The aim is to find, among 10 crystals of space group Cmc2_1, a crystal with a band gap of 1.250 eV within 0.200 eV. Candidates are calculated one after another with HSE06@PBE in GPAW. The crystal structures had been relaxed with rev-vdW-DF2 before these calculations. The table below lists the mean atomic mass of each candidate, which is already known.

| candidate | mean atomic mass (u) |
|---|---|
| SnPbO2 | 89.48 |
| Sn2SbS2I3 | 100.50 |
| ClF3 | 23.11 |
| HfGeTe4 | 126.92 |
| HI | 63.95 |
| HF | 10.00 |
| GeSnS2 | 63.86 |
| HBr | 40.46 |
| BrF3 | 34.22 |
| AsN | 44.46 |

Within crystals of space group Cmc2_1, those with a higher mean atomic mass have mostly shown a smaller band gap in earlier results, and this guides the search.

First in line is SnPbO2, with a calculated value of 2.244 eV. To bring the value down, the search moves to a higher mean atomic mass. With 100.50 u, Sn2SbS2I3 is chosen, and it gives 1.280 eV. This crystal meets the target within the tolerance, which ends the search after two runs.